**Selecting from crystals that contain copper by density**

Calculations with PBEsol in VASP 6.6.1, one candidate at a time, are to find which of 11 crystals that contain copper has a density of 8.76 g/cm³ within 0.20 g/cm³. Already known for each candidate is the mean atomic mass, listed as follows.

| candidate | mean atomic mass (u) |
|---|---|
| InCuSeS (Pmm2) | 72.35 |
| TaGaCu2 (Heusler) | 94.44 |
| Zr2CuSe4 (spinel) | 80.27 |
| LiLaCu4Ge4 (P4mm) | 69.06 |
| Nb2Cu3 (I4/mmm) | 75.29 |
| Ni4CuAgSn2 (P4/mmm) | 80.45 |
| CuAuHg2Si2 (F222) | 119.64 |
| MgCuSb (half-Heusler) | 69.87 |
| CuAuSn2 (P-3m1) | 124.48 |
| CuAuO4 (Amm2) | 54.09 |
| CuBS2 (R3m) | 34.62 |

In crystals that contain copper, as earlier results show, the density mostly rises with the mean atomic mass, being higher where the mean atomic mass is higher, and the choice follows this. Starting with CuAuHg2Si2, the result is 11.27 g/cm³. Since the result is too high, Ni4CuAgSn2 is taken next, with its lower mean atomic mass of 80.45 u. It gives 9.91 g/cm³. Drawn through the last two results, a straight line meets the target at a mean atomic mass of about 47.31 u. Nearest among those left is CuAuO4, at 54.09 u. It yields 8.22 g/cm³. A straight line through the two latest results suggests a mean atomic mass near 62.51 u. The remaining crystal closest to it is LiLaCu4Ge4 (69.06 u), with a result of 6.75 g/cm³. For LiLaCu4Ge4, the result departs from the target despite the rule of thumb. The mean atomic mass is evidently not the only factor, and the search proceeds. Since the result is too low, Nb2Cu3 is taken next, with its higher mean atomic mass of 75.29 u. It gives 8.90 g/cm³. This crystal matches the target, and the search ends here.